Which of 8 crystals of space group R32 that contain oxygen has a minimum direct gap of 2.81 eV, to within 0.10 eV? I answer it with LDA in FLEUR MaX-R8.1, one candidate after another. Before these calculations, PBE serves to relax the crystal structures. Here is the known mean atomic mass of every candidate.

```
candidate  mean atomic mass (u)
BaHfAl2O6                 46.58
ScAlO3                    23.99
SiPbO3                    56.66
ScInO3                    41.55
SnPbO3                    74.78
PbTiO3                    60.61
ZnSnO3                    46.42
AlGaO3                    28.94
```

The choice follows a trend from earlier results for crystals of space group R32 that contain oxygen: a higher mean atomic mass mostly comes with a smaller minimum direct gap.

AlGaO3 goes first, at 3.80 eV. That is too high, so I take a crystal with a higher mean atomic mass next: ScInO3, whose mean atomic mass is 41.55 u. It gives 2.88 eV. This lies within the tolerance, so the search ends with this crystal after two runs.